**Finding the share of P replaced by N that gives InP (zinc blende) a chosen mean nearest-neighbour distance**

The aim is to find the share of P replaced by N for which InP (zinc blende) has a mean nearest-neighbour distance of 2.2234 Å, with a tolerance of 0.0200 Å. Each run is a calculation with PET-MAD-S 1.6 in UPET. Keep in mind that runs exist for 0, 25, 50, 75 and 100 % only.

A first calculation at 25 % yields 2.3535 Å. The result is above the target. A single run does not tell us the direction, so a second one follows at 50 %, giving 2.2989 Å. A straight line through the two latest points meets the target at roughly 85 %, so the next run is at the nearest available setting, 75 %. It yields 2.2362 Å. The result lies within the tolerance, and no further runs are needed.